Screening crystals that contain fluorine for a desired band gap

Calculations with HSE06@PBE in GPAW are made for one candidate after another, to find which of 12 crystals that contain fluorine has a band gap of 9.62 eV within 0.20 eV. The crystal structures had been relaxed beforehand with a different method, LDA.

Known values of the mean atomic mass for the candidates are as follows.

\begin{tabular}{lr}
\hline
candidate & mean atomic mass (u) \\
\hline
KGaF4 (I-4m2) & 31 \\
CsKH2F4 (I422) & 31 \\
CsInF3 (Fm-3m) & 61 \\
PbClF (half-Heusler) & 87 \\
MgZnF4 (Cmmm) & 28 \\
NaBiF4 (R-3m) & 51 \\
AgBiF4 (R-3m) & 65 \\
Cs2ZrF6 (P-3m1) & 52 \\
MgF2 (rutile) & 21 \\
BaCaCl2F2 (P4mm) & 48 \\
LiF (rock salt) & 13 \\
CaF2 (fluorite) & 26 \\
\hline
\end{tabular}

For crystals that contain fluorine, previous results indicate that the band gap is mostly smaller where the mean atomic mass is higher. Candidates are chosen accordingly. For the first candidate, AgBiF4, the band gap is found to be 4.22 eV. The value lies below the target. The next candidate has a lower mean atomic mass: MgF2, at 21 u, which gives 9.68 eV. This crystal fulfils the requirement. No further candidates are examined.